### Which of the crystals of two elements has the minimum direct gap we need

Among 10 crystals of two elements, the aim was to find one whose minimum direct gap is 2.4 eV, give or take 0.1 eV. Each candidate was calculated in turn with vdW-DF-C09, using SIESTA. Bear in mind that the structures were relaxed with a different method, PBE, before these runs.

The table below lists each candidate together with its mean atomic mass, known beforehand.

```
candidate           mean atomic mass (u)
In2O3 (R-3c)                          56
Nb3N5 (Cmcm)                          44
SiC (R3m)                             20
HfO2 (rutile)                         70
Ga2O3 (R-3c)                          37
TiO2 (Pbca)                           27
AlAs (zinc blende)                    51
SiO2 (I4_1/amd)                       20
SiC (P6_3mc)                          20
SiC (wurtzite)                        20
```

I chose candidates with one trend in mind: in earlier results for crystals of two elements, those with a higher mean atomic mass tend to have a smaller minimum direct gap.

I started with In2O3, which came out at 0.9 eV.

Too low, so I moved to a crystal with a lower mean atomic mass, namely Nb3N5 (44 u), which gave 1.0 eV.

Being below the target, this pointed towards a lower mean atomic mass, so I took TiO2 next, with a mean atomic mass of 27 u, and got 2.3 eV.

This crystal fits the target, so no further candidates needed checking.